The aim was to identify the pressure at which Zr2Hf2SeS7 (Cm) has a volume per atom of 22.4 Å³, within 0.2 Å³. To this end, HSE06 calculations were carried out with VASP. No runs are possible at settings other than 0, 2, 4 and 8 GPa.

The search was started at 0 GPa, where 23.7 Å³ was found. The value obtained so far was too high. Since pressure lowers the volume per atom, the search moved to 2 GPa, which gave 22.7 Å³. As the target had not yet been reached, the setting was moved further to 4 GPa, where 21.9 Å³ was obtained. Although the target of 22.4 Å³ is bracketed by the results for the neighbouring settings 2 GPa and 4 GPa, both deviate from it by more than the tolerance. The best agreement is found for 2 GPa, with 22.7 Å³. By linear interpolation, the target would be reached at roughly 2.8 GPa.